A search for a target minimum direct gap of PbSe (Cmcm) by adjusting the number of layers

The aim is to find the number of layers at which the minimum direct gap of PbSe (Cmcm) reaches 0.88 eV, within 0.02 eV. Calculations with LDA in FLEUR are used to answer this. All structures used here had first been relaxed with rev-vdW-DF2. At settings other than 1, 2, 3 and 4 layers, no runs could be done.

Starting at 2 layers gives a value of 0.99 eV. Too high so far, and with only one run the direction is not known. A second run at 1 layer gives 1.24 eV. Because the last step went the wrong way, the next run is at 3 layers instead. The result is 0.88 eV. This meets the target within the tolerance, which ended the search.